**Finding the biaxial strain in its plane at which W3Se2S4 (single layer) reaches a wanted mean nearest-neighbour distance**

This search targets a mean nearest-neighbour distance of 2.4396 Å (within 0.0010 Å) for W3Se2S4 (single layer), varying the biaxial strain in its plane. All runs use PBEsol in VASP. Runs can be performed at -1.2, 0, +1.2 and +2.4 %, but not at any intermediate setting.

A first run at +1.2 % gives 2.4325 Å.

The value we have is too low, and stretching a crystal usually moves its atoms apart. This places the next run at +2.4 %, which returns 2.4402 Å.

That result meets the target of 2.4396 Å within the tolerance, and we stop after two runs.

Interpolated between the runs, 2.4396 Å is reached at roughly +2.31 %.